Sequential r2SCAN calculations in GPAW 26.7.0 are used to identify, among 9 sheets that contain tellurium, a crystal with an ionisation energy of 5.00 eV within 0.03 eV. Structural relaxation was performed with rev-vdW-DF2 before the property calculations.

Earlier calculations give the band gap of each candidate:

| candidate | form | band gap (eV) |
|---|---|---|
| WMoTe2Se2 | 2 layers | 1.1 |
| WMoTe4 | 2 layers | 1.1 |
| WTeSe | 4 layers | 0.4 |
| MoTe2 | parallel, Te over Te | 1.2 |
| SnTe | 2 layers | 0.3 |
| Ge2TeSe | single layer | 0.6 |
| WTe2 | 4 layers | 1.0 |
| Pb2TeSe | single layer | 1.1 |
| SnSb2Te4 | parallel, Te over a deeper Te | 0.5 |

For sheets that contain tellurium, a higher ionisation energy is mostly found together with a larger band gap, according to earlier results. Candidates are chosen accordingly. Initial candidate: SnTe, with 4.31 eV. The last value lies below the target. Moving to a larger band gap, WTe2 (1.0 eV) is calculated, and 4.74 eV is obtained. The result is too low. Next is a crystal with a larger band gap: MoTe2, with 1.2 eV. It gives 4.99 eV. MoTe2 meets the target with 4.99 eV (target 5.00 eV), after three runs.